The question taken up next concerns SiC (zinc blende): which share of Si replaced by Ge gives it a longitudinal speed of sound of 10.15 km/s, to within 0.20 km/s? It is settled by calculations with MACE-MPA-0+D3(BJ) in MACE 0.3.16. Calculations are available at 0, 25, 50, 75 and 100 % and at no other settings.

At 50 %, the starting point, the result is 8.96 km/s.

Too low as it stands, the result leaves open which direction to take, so a second calculation follows at 25 %. It yields 10.14 km/s.

Since this falls within the tolerance, the search is complete.